Which of 10 crystals that contain aluminium has a formation energy of -0.640 eV/atom, within 0.020 eV/atom? To find out, we calculate the formation energy for one candidate after another with SevenNet-l3i5 in SevenNet.

For each candidate, the mean nearest-neighbour distance is known from earlier work, and the table below summarises it.

\begin{tabular}{lr}
\hline
candidate & mean nearest-neighbour distance (Å) \\
\hline
AlGa2InS6 (R3) & 2.4345 \\
AlCuTe2 (I-42d) & 2.6133 \\
Al7Co5Pt2 (P2/m) & 2.4633 \\
AlP (zinc blende) & 2.3816 \\
AlIn4SbAs4 (Cm) & 2.6195 \\
Al2Si (CdI2 type) & 2.7717 \\
ScAlN2 (Pmm2) & 2.0931 \\
AlIn4As4P (Cm) & 2.5767 \\
Ta2Al3Ni (P6\_3/mmc) & 2.5921 \\
Al2PN (P3m1) & 2.0097 \\
\hline
\end{tabular}

For crystals that contain aluminium, earlier results suggest that the mean nearest-neighbour distance and the formation energy mostly rise together, so those with a larger mean nearest-neighbour distance tend to have a higher formation energy. This guides the choice.

For Al2PN, the first candidate, the calculation yields -0.726 eV/atom. Below target. The next choice is ScAlN2, with a larger mean nearest-neighbour distance of 2.0931 Å. Its result is -1.488 eV/atom. The result for ScAlN2 moved away from the target, against the rule of thumb, so the mean nearest-neighbour distance is clearly not all that counts. The search continues. Because the result is too low, we choose AlIn4As4P next, whose mean nearest-neighbour distance of 2.5767 Å is larger. Its value is -0.293 eV/atom. Fitting a straight line through the two most recent results gives a mean nearest-neighbour distance of about 2.4363 Å, and the nearest remaining candidate, AlGa2InS6 at 2.4345 Å, yields -0.606 eV/atom. A linear estimate based on the last two results points to a mean nearest-neighbour distance of about 2.4191 Å. Among the candidates still open, AlP (2.3816 Å) is nearest, giving -0.645 eV/atom. That matches the target of -0.640 eV/atom closely enough, and this crystal is the one the search was after.